The search asks which of 12 crystals that contain sulfur has a band gap of 2.677 eV, within 0.090 eV. The band gap is calculated with LDA in SIESTA, one candidate at a time. The geometries come from an earlier relaxation with HSE06+D3 and were kept as they were for the present calculations.

Before any calculation of the target property, the mean atomic mass of every candidate was already available, as listed below.

```
candidate,mean atomic mass (u)
GeS2 (P2_1/c),46
H4CSN2 (Pnma),10
ZrHf4S10 (C2/m),75
HC5SIO (P2_1/c),26
Hf2TiSe5S (P3m1),92
H2C7S6 (P-1),19
Ga4Se3S (Pm),68
SnS2 (P2_1/c),61
H3C4S (P2_1/c),10
NbS3 (P-1),47
H6C8S (P2_1),9
H3C4S2NO (P-1),13
```

In earlier results for crystals that contain sulfur, a smaller band gap mostly appears together with a higher mean atomic mass, and the search used this relation to decide which candidates to calculate.

The search starts with H3C4S2NO, whose band gap comes out at 1.145 eV.

Being below the target, this calls for a lower mean atomic mass. The next candidate is therefore H6C8S, whose mean atomic mass of 9 u leads to 2.657 eV.

With this the search ended, since this crystal meets the target of 2.677 eV, after two runs in total.